## Finding the pressure at which Cs2SrV4O12 (P4/mmm) reaches a set density

For Cs2SrV4O12 (P4/mmm), find the pressure at which the density comes to 3.90 g/cm³ within 0.02 g/cm³. Each run is a calculation with PBEsol in VASP. The setting must be one of 0, 1.5, 3 and 6 GPa, as no other runs are possible.

At 0 GPa, the first run gives 3.57 g/cm³. The value so far is too low. Since pressure raises the density, the next setting is 3 GPa, which gives 3.75 g/cm³. A straight line through the last two runs reaches the target at about 5.5 GPa. The nearest available setting is 6 GPa, which gives 3.90 g/cm³. This meets the target: 6 GPa gives 3.90 g/cm³, after three runs.